Calculations with r2SCAN in VASP 6.6.1 were run for Ti2Mo2CN (I-4m2) to find the pressure giving a lattice parameter c of 8.275 Å, within 0.020 Å. Only the settings 0, 3, 6 and 12 GPa were accessible to the calculations.

The first run, at 12 GPa, gave 8.067 Å.
The result was too low, and it is known that pressure usually shortens the lattice parameters. The search therefore moved to 3 GPa, which gave 8.370 Å.
Drawing a straight line through the last two results gave about 5.8 GPa for the target. The run at 6 GPa, the nearest possible setting, gave 8.263 Å.
This was close enough to the target, and we stopped the search at that point.